Searching crystals of space group I4_1md for a target transverse speed of sound

Which of these 9 crystals of space group I4_1md has a transverse speed of sound of 3.127 km/s, give or take 0.080 km/s? We go through them one by one, computing the transverse speed of sound with SevenNet-0 in SevenNet. The earlier calculations give us the mean nearest-neighbour distance of every candidate, as the table shows:

| candidate | mean nearest-neighbour distance (Å) |
|---|---|
| CrMoB2 | 2.0323 |
| NbN | 2.2482 |
| NbAs | 2.6384 |
| YTaO4 | 2.0200 |
| LaAuSi | 2.7678 |
| TiSiO4 | 1.8005 |
| NbP | 2.5328 |
| RuWO4 | 1.9817 |
| Al2TeS2 | 2.3365 |

Among earlier results for crystals of space group I4_1md, those with a larger mean nearest-neighbour distance mostly have a lower transverse speed of sound, so that is what guides the choice here.

First up is NbN, which gives 4.242 km/s. We're above the target, so we pick NbP, whose mean nearest-neighbour distance of 2.5328 Å is larger. That gives 3.288 km/s. A straight line through the last two results puts the target at a mean nearest-neighbour distance of about 2.5808 Å. Among the candidates left, NbAs comes nearest with 2.6384 Å, and it gives 2.448 km/s. If you put the results up on the board next to the rule that guided the search, they say the mean nearest-neighbour distance of the crystal we are looking for ought to lie between 2.5328 Å and 2.6384 Å. When we check the candidates we have not tried yet, though, none of them lands in that range. The nearest result was 3.288 km/s, which came from NbP.